For ZrHf5N6 (C2/m), the aim is a Poisson's ratio of 0.197 within 0.001, reached by varying the share of N replaced by C. The runs use PET-MAD-S 1.6 in UPET 0.3.1. Calculations are available only at the settings 33.3, 50, 83.3 and 100 %.

Starting at 100 %, the calculation returns 0.184. The value from the first run, made at the end of the available range, is too low. The search accordingly moves to the settings that remain on one side, beginning with 83.3 %, which gives 0.192. The value moved toward the target without reaching it, and the search continues further at 50 %, which gives 0.198. This value lies within the tolerance of the target, so the search stops here. Between the calculated points, the exact target of 0.197 corresponds to roughly 55.5 %.